### Tuning the volume per atom of MgZr2O5 (Cmcm) by biaxial strain in the (001) plane

We look for the biaxial strain in the (001) plane that brings the volume per atom of MgZr2O5 (Cmcm) to 14.124 Å³, within 0.030 Å³, calculating each setting with rigid-ion Morse in LAMMPS 22 Jul 2025. The settings available for the runs are -1.5, -0.75, 0, +0.75 and +1.5 %, and no others.

The first run, at 0 %, gives 13.813 Å³. Because stretching a crystal usually gives it more volume and the current value is too low, the next setting to try is +0.75 %. This yields 13.966 Å³. From the last two runs, a linear estimate points to +1.52 %. Rounding to the nearest available setting, we run at +1.5 % and obtain 14.124 Å³. That meets the target: at +1.5 % the value is 14.124 Å³. This took three runs.

The runs described above are summarized below in the order they were performed.

```
strain (%)  volume per atom (Å³)
0                         13.813
0.75                      13.966
1.5                       14.124
```